The density of Ga3AlN4 (Cm) depends on the biaxial strain in the (010) plane. We look for the setting that gives 5.507 g/cm³, within 0.010 g/cm³. Each run uses SevenNet-l3i5 in SevenNet 0.13.0. The runs exist for -3, -2, -1 and 0 %, and for no other settings.

At 0 % the calculation gives 5.298 g/cm³.

Physics points the way here: stretching a crystal usually lowers its density. With the value too low, we pick -2 %. The result is 5.437 g/cm³.

Fit a straight line to the last two points. It predicts the target at about -3.0 %. At -3 %, the nearest setting, we obtain 5.504 g/cm³.

At -3 % we get 5.504 g/cm³. That meets the target, after three runs in total.